### Looking through point defects in crystals that contain arsenic for a set change in volume per atom

Which of 14 point defects in crystals that contain arsenic has a change in volume per atom of 1.523 %, within 0.090 %? The change in volume per atom is calculated with PET-MAD-S 1.6 in UPET, one candidate at a time.

For each candidate, the distance to the site's neighbours comes from earlier calculations. They are listed below.

```
candidate       crystal structure                      defect  mean distance to neighbours (Å)
Ga3In3As4P2                  C222   C-doped, cell of 24 atoms                            2.141
GaInAsN                       R3m  Hg-doped, cell of 28 atoms                            2.435
Sr3Ge2As4                  P2_1/c   S-doped, cell of 36 atoms                            2.406
InPd5As                    P4/mmm  Sb-doped, cell of 28 atoms                            2.597
ZnGeAs2                     I-42d  In-doped, cell of 40 atoms                            2.596
Ga6AsP2N3                    P3m1                    5.56% Mg                            2.379
AlGa10InAs2P10                 P1  Ge-doped, cell of 24 atoms                            2.399
AlGa2In2As5                   R3m  Hg-doped, cell of 30 atoms                            2.588
Ga4As3N                     P-43m   P-doped, cell of 32 atoms                            2.361
AlGa3SbAsP2                  Aem2  Si-doped, cell of 32 atoms                            2.353
GaIn3As4                      R3m   P-doped, cell of 32 atoms                            2.516
Th4AsP3                     Im-3m  Sn-doped, cell of 32 atoms                            3.200
Al4Ga3As4N3                  Imm2                    12.5% Si                            2.383
ZnBeSi2As4                    I-4  Hg-doped, cell of 32 atoms                            2.568
```

Among point defects in crystals that contain arsenic, a larger distance to the site's neighbours usually goes with a larger change in volume per atom. The search uses this as a guide.

1. The first calculation is for S-doped Sr3Ge2As4. It yields -0.487 %.
2. This is below the target. A candidate with a larger distance to the site's neighbours should help, and Sb-doped InPd5As has one, at 2.597 Å. Its result is 1.990 %.
3. By a linear estimate, the target sits at a distance to the site's neighbours of about 2.561 Å. The best match left is Hg-doped ZnBeSi2As4, whose distance to the site's neighbours is 2.568 Å. The calculation gives 1.481 %.

It lies within the tolerance, so this is the crystal that was sought. The search took three runs.